**Log: density of Ni6Cu2AuSn3 (P-3m1) as a function of biaxial strain in the (0001) plane**

Target for Ni6Cu2AuSn3 (P-3m1): a density of 10.44 g/cm³, within 0.02 g/cm³. I change the biaxial strain in the (0001) plane and calculate each setting with PBEsol in VASP. The settings open to me are -1, 0, +1 and +2 %, and nothing else.

First setting tried: -1 %. Result: 10.87 g/cm³. Result is too high. From physics, stretching a crystal usually lowers its density. Next I ran +1 %, and it gave 10.60 g/cm³.

The last two runs, joined by a straight line, point to about +2.2 %. The closest I can take is +2 %, which gives 10.45 g/cm³. Close enough to 10.44 g/cm³. Search done.